## Search over the biaxial strain in the (0001) plane for a target mean nearest-neighbour distance of Si4Ge7Sn (P3m1)

The question was at which biaxial strain in the (0001) plane Si4Ge7Sn (P3m1) would have a mean nearest-neighbour distance of 2.4437 Å, to within 0.0010 Å. Calculations with PBEsol in GPAW 26.7.0 were used to answer it. Runs were possible only at the settings 0, +1, +2 and +3 %, so the calculations were limited to these values.

The search began at 0 %, with a result of 2.4341 Å. At this point the value was too low. From physics, stretching a crystal usually moves its atoms apart. Following this, +2 % was run next and gave 2.4541 Å.

The last two runs, joined by a straight line, pointed to about +1.0 %. Since the nearest available setting was +1 %, the run was made there. It gave 2.4442 Å. This result was close enough to the target of 2.4437 Å, and the search was stopped after three runs.

Every calculation mentioned so far is shown in the table below, listed in the order in which it was run.

| strain (%) | mean nearest-neighbour distance (Å) |
|---|---|
| 0 | 2.4341 |
| 2 | 2.4541 |
| 1 | 2.4442 |